For BaSrTi2O6 (P4mm), the biaxial strain in the (001) plane that brings the minimum direct gap to 4.114 eV within 0.030 eV was sought through calculations with PBE0 in VASP 6.6.1. Relaxation of the crystal structures had been carried out with PBEsol before these calculations. The settings available for the runs are limited to -1.5, 0, +1.5 and +3 %.

Initially, a value of 4.418 eV was obtained at 0 %.

The result exceeds the target. Since one run cannot indicate the direction, a further run was made at −1.5 %, which yielded 4.652 eV.

According to a straight line through the two latest results, the target lies at about +1.9 %. At +1.5 %, the nearest possible setting, 4.225 eV was obtained.

The change was in the correct direction but insufficient. A run at +3 %, further along, gave 4.118 eV.

This lies within the tolerance, and the search was ended after four runs.